Among 10 crystals that contain silicon, a crystal is sought whose transverse speed of sound is 3.68 km/s, to within 0.20 km/s. For this purpose the transverse speed of sound is calculated candidate by candidate with r2SCAN using VASP.

The table below lists the known mean atomic mass of each candidate.

```
candidate             mean atomic mass (u)
ZrSiSe4 (I4_1/amd)                    72.5
Mg2SiPbP4 (I-4)                       51.0
Au2HgSiTe4 (I-42m)                   141.6
TiSi3O8 (Cmmm)                        21.7
Si2SnPbO8 (Cmmm)                      42.5
Ca2Si (antifluorite)                  36.1
NbSi (Cmcm)                           60.5
NbPtSi (Pnma)                        105.4
SiC (P6_3mc)                          20.0
ZrSiGeSnO8 (I-4m2)                    36.6
```

Earlier results for crystals that contain silicon show that those with a higher mean atomic mass mostly have a lower transverse speed of sound. This is used to guide the choice of candidates. A value of 2.67 km/s results for ZrSiSe4, the first candidate. This result is too low, so a crystal with a lower mean atomic mass is taken next: Mg2SiPbP4, with a mean atomic mass of 51.0 u. It gives 2.93 km/s. The value is too low. The next candidate is therefore Ca2Si, whose mean atomic mass is lower, at 36.1 u, and for which 3.72 km/s is obtained. This crystal is therefore the one that was sought, and the search ends.